# Biaxial strain in the (110) plane needed for a given strain normal to the plane in Si (diamond)

Runs with PBEsol in VASP are used to find the biaxial strain in the (110) plane at which Si (diamond) reaches a strain normal to the plane of 1.0 %. A deviation of up to 0.1 % is accepted. Runs are possible only at -1.6, -0.8, +0.8 and +1.6 %.

The search begins with a run at +0.8 %, which gives -0.4 %.

So far the result is too low. Since a crystal that is stretched in a plane usually gets thinner across it, the next run uses -1.6 %. The result is 0.9 %. This result meets the target. The search stops after two runs.